## Biaxial strain in the (111) plane and the maximum zone-centre phonon frequency without LO shift of Cs2NaMoF6 (Fm-3m): locating a target value

The task is to find the biaxial strain in the (111) plane at which Cs2NaMoF6 (Fm-3m) has a maximum zone-centre phonon frequency without LO shift of 471.0 cm⁻¹. A deviation of 1.0 cm⁻¹ is allowed. Each run is a calculation with PET-OMat-S, done in UPET 0.3.1. Calculations are available only at -2.4, -1.2, 0, +1.2 and +2.4 %.

First, a run at −2.4 %. This gives 482.0 cm⁻¹.

The first run used a setting at one end of the range, and its value is too high. Only settings on one side remain. The next run uses 0 %. It gives 471.6 cm⁻¹. This value is close enough to the target of 471.0 cm⁻¹. The search stops here.